Calculations at the PBEsol level in VASP 6.6.1 are used here to find, one by one, which of 11 crystals of space group Cc has a band gap of 4.074 eV, within 0.100 eV.

Each candidate's mean nearest-neighbour distance, taken from earlier calculations, appears in the following table.

```
candidate     mean nearest-neighbour distance (Å)
SiS2                                        2.136
CdGeAsP                                     2.414
Li2HgSiTeSe3                                2.414
SnSiO4                                      1.678
Cu2HgPbSeS3                                 2.355
TiSiO4                                      1.655
AlIn3S4                                     2.436
SnO2                                        1.947
Al2GaSb3                                    2.656
BaSeS                                       2.582
GaBTeO2                                     1.769
```

Guiding the choice is a rule from earlier results for crystals of space group Cc: as mean nearest-neighbour distance rises, band gap mostly falls.

The search begins with CdGeAsP, which gives 0.228 eV.

Too low. Next is TiSiO4, whose mean nearest-neighbour distance of 1.655 Å is smaller, with a result of 4.095 eV.

Here the result is within the tolerance around the target 4.074 eV, so this is the crystal sought.